## Locating a target band gap for TaSbO5 (I4mm) by varying the pressure

For TaSbO5 (I4mm), the aim is a band gap of 2.509 eV, within 0.010 eV, and the quantity to be varied is the pressure. The calculations were carried out at the r2SCAN level in VASP 6.6.1. Before these calculations, the structures were relaxed using PBE. Calculations are, however, available only at 0, 1.5, 3 and 4.5 GPa, so the answer must be drawn from these settings alone.

At 0 GPa, the calculation yields 2.298 eV. At the extreme setting tried first, the value came out too low. This leaves only the settings on one side of it, and of these 3 GPa is the next to be tried, yielding 2.505 eV. This falls within the tolerance, and the search concludes after two runs.